Target for BaSn2PbO6 (Pmm2): a lattice parameter a of 4.0888 Å, within 0.0060 Å. I vary the pressure and calculate each setting with CHGNet 0.3.0 in the chgnet package. Runs are possible at 0, 4, 8 and 16 GPa only, so I have to work with those points.

Starting point: 0 GPa, giving 4.1675 Å. The last result is too high, and pressure usually shortens the lattice parameters. I therefore chose 8 GPa as the next setting. Result: 4.0926 Å. That is inside the tolerance, and I need no further runs.